## Band gap of GeO2 (rutile) as a function of biaxial strain in the (001) plane

To locate the biaxial strain in the (001) plane that brings the band gap of GeO2 (rutile) to 1.73 eV (tolerance 0.01 eV), we carried out a series of PBEsol calculations with Quantum ESPRESSO 7.5. Calculations are available only at the following settings: -1.5, -0.75, 0, +0.75 and +1.5 %.

At 0 %, the calculation gives 1.57 eV. This is too low, and since the direction of change is not yet known, a second run was made at −0.75 %. It gives 1.65 eV. The straight line through the last two points meets the target at roughly −1.50 %. We therefore ran −1.5 %, the nearest available setting, and obtained 1.73 eV. The tolerance is thus satisfied, and the search terminates after three runs.

All of the calculations discussed in this section are listed below in the order of execution.

| strain (%) | band gap (eV) |
|---|---|
| 0 | 1.57 |
| −0.75 | 1.65 |
| −1.5 | 1.73 |